## Biaxial strain in its plane required for a target mean nearest-neighbour distance in Sb2Te2Se (single layer)

To find the biaxial strain in its plane giving Sb2Te2Se (single layer) a mean nearest-neighbour distance of 2.966 Å (tolerance 0.001 Å), a series of PET-OMat-S calculations was run in UPET. Only the settings -1, -0.5, 0, +0.5 and +1 % can be run.

Run 1 at 0 % gives 2.973 Å. Stretching a crystal usually moves its atoms apart, and the value so far is too high. The next run accordingly uses −0.5 % and yields 2.970 Å. A straight line through the last two runs reaches the target at about −1.17 %. The nearest available setting is −1 %, which gives 2.966 Å. This is within the tolerance, and the search ends.